Among 13 films that contain oxygen, we look for one whose electron affinity equals 2.0 eV, within 0.1 eV, calculating one candidate after another with revPBE in GPAW 26.7.0. All calculations use structures relaxed beforehand with PBE. The following table lists the band gap for each candidate, taken from earlier calculations.

```
candidate         crystal structure                     film  band gap (eV)
HfO2(100)                  P4_2/nmc                    3.6 Å           3.95
Zr2SnO6(010)                      –   8 Å, Sn at the surface           1.72
Mg3ZnO4(100)                 I4/mmm                   10.7 Å           2.35
ZrTiO4(010)                P2_12_12                   10.3 Å           2.85
Y2Al2SeO5(11-20)                  –  11 Å, Se at the surface           2.84
TiSiO4(010)                    Cmmm                   12.7 Å           1.19
Rh2O3(0001)                    R-3c                    7.0 Å           0.33
ZrO2(100)                  P4_2/nmc                    7.2 Å           3.56
Zr2HfO6(010)                      –   8 Å, Hf at the surface           1.95
MgZnO2(11-20)                  P3m1                    9.9 Å           2.13
SiGeO4(100)                 P-42_1m                    8.7 Å           2.84
MgSiO3(001)                    C2/c                    9.9 Å           3.00
SiO2(110)                    C222_1                   13.2 Å           1.69
```

Earlier results for films that contain oxygen show that those with a larger band gap mostly have a smaller electron affinity. This guides the choice of the next candidate.

For the first candidate, ZrTiO4(010), the calculation yields an electron affinity of 3.7 eV. To bring the result down toward the target, we choose a larger band gap: HfO2(100) with 3.95 eV, giving 2.1 eV. With this result, the crystal matches the target, and the search finishes.